Problem: find a crystal among 9 crystals that contain silicon with a minimum direct gap of 5.693 eV, within 0.100 eV. Method: calculate the minimum direct gap with r2SCAN+rVV10 in VASP 6.6.1, candidate by candidate. The crystal structures were relaxed beforehand with r2SCAN. Below, each candidate is listed with its mean atomic mass, which is known beforehand.

```
candidate,mean atomic mass (u)
Si5Ge7 (Cm),54.1
Mg2SiGeO6 (Cc),24.5
Ca2SiO4 (I4/mmm),24.6
SnSiO4 (I4_1md),35.1
SiC (zinc blende),20.0
ScTaSiGeO8 (I-4m2),37.9
Y2Si2O7 (C2/m),31.5
MgSiN2 (R-3m),20.1
ZnSiN2 (Pna2_1),30.4
```

The choice is guided by earlier results for crystals that contain silicon, in which a higher mean atomic mass mostly comes with a smaller minimum direct gap.

The search starts with SnSiO4, which gives 3.237 eV. The result is below the target. We therefore turn to a crystal with a lower mean atomic mass, namely MgSiN2 (20.1 u), and obtain 6.019 eV. Since the value is too high, we choose Ca2SiO4, whose mean atomic mass is higher, at 24.6 u. Its result is 5.672 eV. Its value matches the target of 5.693 eV within the tolerance, and the search stops after three runs.